The aim was to find the strain along [001] under uniaxial stress for which the volume per atom of GaSb (zinc blende) equals 28.39 Å³ to within 0.01 Å³. To this end, PBEsol calculations were run with ABINIT. Only the settings -3, -2, -1 and 0 % can be used for the runs.

A first calculation was made at 0 %, yielding 28.58 Å³. A value that is too high has been obtained up to this point. Since stretching a crystal usually gives it more volume, the setting -2 % is selected next, and the result is 28.39 Å³. This lies within the tolerance, and the search is ended.